Here I determine the strain along [111] under uniaxial stress at which CoSi2 (fluorite) reaches a minimum optical phonon frequency of 314 cm⁻¹, within 1 cm⁻¹, by calculation with PBE in GPAW 26.7.0. I can only carry out calculations at -1, 0, +1 and +2 % and at no other setting.

I start at 0 %, which gives 325 cm⁻¹.
Too high. I need a second run to see which way to move, and at +1 % I obtain 318 cm⁻¹.
The straight line through the last two runs crosses the target at about +1.6 %. I therefore calculate at +2 %, the nearest setting, which yields 311 cm⁻¹.
No setting meets the tolerance. +1 % and +2 % are neighbours and bracket the target of 314 cm⁻¹, yet both miss it. I take +2 % as the closest, with 311 cm⁻¹, and note that linear interpolation puts the target at about +1.6 %.

The table below lists every run I made, in the order I made them.

\begin{tabular}{lr}
\hline
strain (\%) & min. optical phonon at Γ (cm⁻¹) \\
\hline
0 & 325 \\
1 & 318 \\
2 & 311 \\
\hline
\end{tabular}